From 11 crystals that contain sodium, a crystal is to be identified whose density is 10.78 g/cm³, within 0.10 g/cm³. The density is obtained one candidate at a time from PBE calculations in VASP. The table below lists the mean atomic mass of each candidate, which is already known.

| candidate | mean atomic mass (u) |
|---|---|
| Na2Cd (cubic Laves) | 52.8 |
| RbNaAs (P6_3mc) | 61.1 |
| Na2P (I4/mmm) | 25.7 |
| NaInTe (P-6m2) | 88.5 |
| Na3H2 (P-4m2) | 14.2 |
| Na3Mo (Im-3m) | 41.2 |
| Na4IN (C2/m) | 38.8 |
| NaF (P3_212) | 21.0 |
| Na3Sc (Cu3Au type) | 28.5 |
| NaOs (R-3m) | 106.6 |
| NaB3 (Cu3Au type) | 13.9 |

Among crystals that contain sodium, a higher mean atomic mass has in earlier results mostly gone with a higher density, and the search is guided accordingly.

Starting with Na2Cd, the calculated density is 2.84 g/cm³.

The result lies below the target. The next choice is therefore NaOs, whose mean atomic mass of 106.6 u is higher. Its result is 10.77 g/cm³.

This crystal therefore satisfies the condition, and the search ends after two runs.